Which of 11 crystals that contain indium has a maximum zone-centre phonon frequency without LO shift of 609.7 cm⁻¹, within 10.0 cm⁻¹? We calculate the maximum zone-centre phonon frequency without LO shift with MACE-MPA-0 in MACE, one candidate at a time.

From earlier calculations, we already know the volume per atom of each candidate. They are listed here.

```
candidate    structure  volume per atom (Å³)
Sc4GaInN6           Pm                11.406
ScAlIn2N4         C2/m                11.518
InBAsP             R3m                20.153
AlIn2Sb3          Imm2                33.830
Sc2TiInO6           R3                11.939
Y4ScInN6         P-6m2                16.346
InCu7O4           P2/m                14.244
InPbBiTe4        I-4m2                36.199
Al6GaInN8         C2/m                 9.257
La3Zr3In2C2      P-4m2                23.081
LuGa2InO6           R3                11.658
```

For crystals that contain indium, earlier results suggest that a larger volume per atom usually goes with a lower maximum zone-centre phonon frequency without LO shift. This helps us decide which candidate to try.

Starting with Y4ScInN6, we get a maximum zone-centre phonon frequency without LO shift of 542.6 cm⁻¹. The result is below the target. Following the rule of thumb, we move to a smaller volume per atom and choose Sc2TiInO6 (11.939 Å³), which gives 539.9 cm⁻¹. The rule of thumb did not hold for Sc2TiInO6, whose result moved away from the target. Other things besides the volume per atom play a role, so the search goes on. To bring the value up toward the target, we try Al6GaInN8, with a smaller volume per atom of 9.257 Å³. The result is 756.1 cm⁻¹. A linear estimate from the last two results suggests a volume per atom of about 11.073 Å³. Among the crystals still left, Sc4GaInN6 is nearest, at 11.406 Å³. Its result is 612.4 cm⁻¹. This lies within the tolerance, so the search ends with this crystal.